# Finding the number of layers that gives PbBr2 (R-3m) a wanted electron affinity

Here we search for the number of layers that gives PbBr2 (R-3m) an electron affinity of 4.416 eV, within 0.006 eV, using LDA in GPAW 26.7.0. Before these calculations, the structures had been relaxed with a different method, rVV10. Keep in mind that runs can be done at 1, 2, 3 and 5 layers and nowhere in between.

A first run at 2 layers gives 4.386 eV. The value is too low. With only one run we cannot yet tell which direction raises it, so a second run follows at 5 layers: 4.429 eV. The target lies between the results at 2 layers and 5 layers, so we try 3 layers, which lies between them. It gives 4.412 eV. That is close enough to the target of 4.416 eV, and we are done after three runs.